Which of 15 crystals of space group I-4 has a band gap of 1.318 eV within 0.100 eV? Band gap is calculated one candidate at a time with LDA in GPAW. Known mean nearest-neighbour distances of the candidates, taken from earlier calculations, are listed below.

| candidate | mean nearest-neighbour distance (Å) |
|---|---|
| VGaAg2Te4 | 2.60 |
| LiAl2AgSe4 | 2.42 |
| ZrHfGe2O8 | 1.83 |
| Na2SbPN4 | 1.87 |
| Al2HgTe4 | 2.64 |
| LiAlGeO4 | 1.79 |
| GaCu2BSe4 | 2.18 |
| Mg2SiSnN4 | 1.87 |
| SrHfTiPbO6 | 2.08 |
| SrCaTaGaO6 | 2.06 |
| ZnAg2GeS4 | 2.30 |
| YInAg2Se4 | 2.59 |
| Al2CdSe4 | 2.42 |
| Li2AlGaTe4 | 2.62 |
| In2HgTe4 | 2.78 |

For crystals of space group I-4, earlier results link a larger mean nearest-neighbour distance mostly to a smaller band gap. The choice of candidates follows this.

Starting with Na2SbPN4: band gap 2.543 eV. The value is above the target, so the next candidate has a larger mean nearest-neighbour distance. This is GaCu2BSe4 (2.18 Å), which gives 1.004 eV. Linear estimate: mean nearest-neighbour distance of about 2.12 Å. Closest remaining candidate SrHfTiPbO6 (2.08 Å) gives 2.466 eV. The results and the search rule point to a mean nearest-neighbour distance between 2.08 Å and 2.18 Å. No untried candidate falls inside that range, so the search stops here. The closest was GaCu2BSe4, at 1.004 eV.